Choosing the strain along [001] under uniaxial stress that gives ZrO2 (I4_1/amd) a wanted volume per atom

At which strain along [001] under uniaxial stress does the volume per atom of ZrO2 (I4_1/amd) come to 13.952 Å³, within 0.010 Å³? This is answered with calculations in CP2K 2026.2, using LDA. The available settings are limited to -1.5, 0, +1.5 and +3 %.

The first setting tried is +3 %. The calculation gives 14.021 Å³.

At this point the value is too high. The relevant fact is that stretching a crystal usually gives it more volume. This points to +1.5 % as the next setting. The run gives 13.956 Å³. The result lies within the tolerance. The search took two runs in total.